Finding the shear strain between [11-20] and [1-100] at which Al2GaB3N6 (P3m1) reaches a target minimum direct gap

For Al2GaB3N6 (P3m1), I determine with r2SCAN calculations in the unnamed code the shear strain between [11-20] and [1-100] at which the minimum direct gap comes to 4.090 eV within 0.010 eV. Calculations were feasible at 0, +1.5, +3 and +4.5 % and at no other setting.

I start at 0 % and obtain 4.222 eV. My first result, obtained at one limit of the settings, exceeded the target. With only one direction left to explore, I ran +3 % next and obtained 4.092 eV. This matches the target of 4.090 eV within the tolerance, so I stopped the search after two runs.